We want to find the biaxial strain in the (10-10) plane that brings the minimum direct gap of LuYAl2O6 (P-3m1) to 3.845 eV, give or take 0.010 eV, using PBEsol in CP2K. All calculations start from structures relaxed earlier with r2SCAN. Runs can be done at -2, -1, 0, +1 and +2 %, but not at any setting in between or beyond.

Our starting point is +1 %, which gives 3.781 eV.
Since the result is too low and the direction is not yet known, we make a second run at +2 %. The result is 3.711 eV.
A straight line through the last two runs reaches the target at about +0.1 %. The nearest available setting is 0 %, which gives 3.844 eV.
This lies within the tolerance, and we stop here after three runs.